**Which of the crystals that contain lead has the wanted minimum direct gap**

12 crystals that contain lead. Looking for a minimum direct gap of 2.6 eV (within 0.1 eV). One calculation per candidate, revTPSS in VASP.

Below is the formation energy for every candidate, taken from earlier calculations.

```json
[
  {"candidate": "Pb4Se3S (P4/mmm)", "formation energy (eV/atom)": -0.568},
  {"candidate": "Ba2ZrPbO6 (Fm-3m)", "formation energy (eV/atom)": -2.563},
  {"candidate": "Si2PbC3 (P3m1)", "formation energy (eV/atom)": 0.471},
  {"candidate": "BaSn2PbO6 (I4mm)", "formation energy (eV/atom)": -1.947},
  {"candidate": "SnPb4Te5 (I4/mmm)", "formation energy (eV/atom)": -0.377},
  {"candidate": "Sr2PbO4 (I4/mmm)", "formation energy (eV/atom)": -2.042},
  {"candidate": "HfPbO3 (cubic perovskite)", "formation energy (eV/atom)": -2.576},
  {"candidate": "HfPbO3 (P4mm)", "formation energy (eV/atom)": -2.602},
  {"candidate": "BaSn2PbO6 (Amm2)", "formation energy (eV/atom)": -1.864},
  {"candidate": "CdPbSeS (R3m)", "formation energy (eV/atom)": -0.532},
  {"candidate": "Pb2SeS (P4/mmm)", "formation energy (eV/atom)": -0.541},
  {"candidate": "NbAlPb2O6 (Fm-3m)", "formation energy (eV/atom)": -2.157}
]
```

Earlier results on crystals that contain lead: as the formation energy rises, the minimum direct gap mostly falls. A higher formation energy usually means a smaller minimum direct gap. This guides which candidate to try.

Began with Pb2SeS, which gives 0.3 eV.

Too low a result points to a lower formation energy, and HfPbO3 (P4mm), at −2.602 eV/atom, is calculated next, yielding 2.6 eV.

So this crystal meets the target of 2.6 eV. Search finished after two runs.